We look for the pressure that brings the maximum zone-centre phonon frequency without LO shift of MgGeN2 (R3m) to 858 cm⁻¹, allowing a deviation of 3 cm⁻¹. Each run uses PET-OMAD-S in UPET. We are restricted to runs at 0, 5, 10 and 15 GPa.

A first run is made at 0 GPa, and it gives 811 cm⁻¹. Next comes 5 GPa, which gives 835 cm⁻¹. It is chosen because the first run, made at the extreme setting, gave a value that was too low, so only settings on the opposite side are left to try. A straight line through the last two runs reaches the target at about 9.8 GPa. The nearest available setting is 10 GPa, which gives 857 cm⁻¹. Since this value lies within the tolerance, no further run is needed.